### Finding the biaxial strain in its plane that gives Al2SeS (single layer) a chosen mean nearest-neighbour distance

At what biaxial strain in its plane does the mean nearest-neighbour distance of Al2SeS (single layer) reach 2.4095 Å, within 0.0030 Å? We answer this with calculations using PBEsol in the unnamed code. Only the following settings are available for runs: 0, +1.5, +3 and +6 %.

Starting at 0 %, we find 2.3467 Å. Our current result is too low. We know that stretching a crystal usually moves its atoms apart, and this tells us to move to +3 %. There the value is 2.3767 Å.

Drawing a straight line through the last two results, we expect the target near +6.3 %. We run at +6 %, the closest setting available, and obtain 2.4076 Å. This result is close enough to the target of 2.4095 Å, and we stop here after three runs.